Our goal: tune the biaxial strain in the (001) plane until the band gap of Zr2HfTiO8 (P2/m) comes to 4.75 eV, to within 0.01 eV. Each run is a PBE0 calculation done in the unnamed code. We took the structures as relaxed with r2SCAN and did not relax them again. Keep in mind that runs are possible only at -1, 0, +1 and +2 %, and at no other setting.

Starting at 0 %, we get 4.71 eV. Too low so far, and one run doesn't tell us the direction. We try +1 % next and get 4.68 eV. Putting a straight line through the last two results puts the target at roughly -1.3 %. The closest setting is -1 %, and there we get 4.75 eV. This is close enough to 4.75 eV, and we can stop after three runs.